Using EAM in LAMMPS 22 Jul 2025, we work through 8 nickel-doped crystals that contain copper, one at a time, in search of a change in volume per atom of −0.6 % within 0.1 %.

For each candidate, the distance to the site's neighbours is already known from earlier calculations:

\begin{tabular}{lrrr}
\hline
candidate & crystal structure & defect & mean distance to neighbours (Å) \\
\hline
Ta2Cu3 & I4/mmm & Ni-doped, cell of 25 atoms & 2.6545 \\
Cu3Pt & Cu3Au type & Ni-doped, cell of 32 atoms & 2.5261 \\
CuAu2 & P-3m1 & Ni-doped, cell of 27 atoms & 2.7558 \\
CuAu & P4/mmm & Ni-doped, cell of 32 atoms & 2.7221 \\
Cu3Au & Cu3Au type & Ni-doped, cell of 32 atoms & 2.5957 \\
Cu4Pd & C2/m & Ni-doped, cell of 30 atoms & 2.5645 \\
Al4Cu & I4/mmm & Ni-doped, cell of 25 atoms & 2.7475 \\
Al5CuW2 & Cmmm & Ni-doped, +1.6\% biaxial strain in the (110) plane, cell of 32 atoms & 2.7454 \\
\hline
\end{tabular}

Earlier results establish a rule that holds for nickel-doped crystals that contain copper: the distance to the site's neighbours and the change in volume per atom mostly rise together. This rule steers the search. We begin with Ni-doped CuAu, which gives −0.2 %. Since the result is too high, the next candidate has a smaller distance to the site's neighbours. We choose Ni-doped Ta2Cu3 (2.6545 Å) and obtain −0.6 %. With this value within the tolerance, the search has found its crystal after two runs.